To find a Young's modulus of 56.86 GPa, within 9.00 GPa, among 9 crystals of space group P2_1/c, we evaluate the candidates one at a time with PBEsol in VASP 6.6.1.

For each candidate, earlier calculations already provide the mean nearest-neighbour distance. The following table summarises these values.

| candidate | mean nearest-neighbour distance (Å) |
|---|---|
| PdPtSe2S2 | 2.284 |
| BaSnO2 | 2.234 |
| LiZnN | 1.950 |
| IrCS4 | 1.893 |
| HfGeO4 | 1.921 |
| PdPtTe4 | 2.705 |
| OsP4 | 2.214 |
| FeAsS | 2.224 |
| PdSeS | 2.278 |

For crystals of space group P2_1/c, earlier results link a larger mean nearest-neighbour distance to a lower Young's modulus in most cases, and the search relies on this link. The search starts with BaSnO2, whose Young's modulus comes out at 67.97 GPa. Since the value is too high, the search moves to PdSeS, whose mean nearest-neighbour distance is larger at 2.278 Å. Its result is 55.47 GPa. This crystal is the one the search looks for, so the search ends.